Screening crystals of space group R-3m for a target minimum direct gap

Among 10 crystals of space group R-3m, I am looking for one with a minimum direct gap of 0.878 eV, within 0.100 eV. I calculate the minimum direct gap one candidate at a time with LDA in Quantum ESPRESSO. The mean atomic mass of each candidate is already known and is listed below.

```
candidate,mean atomic mass (u)
Ba2AsCl,96.26
Cu3AgO2,55.08
SrCN2,31.91
AlCuO2,30.63
GaAlN2,31.18
KYO2,40.00
Ba2SO,80.68
RbTlO2,80.46
KLaO2,52.50
KScO2,29.01
```

I used a trend from earlier results for crystals of space group R-3m. Those with a higher mean atomic mass mostly have a smaller minimum direct gap.

First I calculated KLaO2, and the minimum direct gap is 3.602 eV.

Since the result is too high, I moved to Ba2AsCl, whose mean atomic mass is higher at 96.26 u. The result is 0.801 eV.

With this result, I have found the crystal I was looking for, after two runs.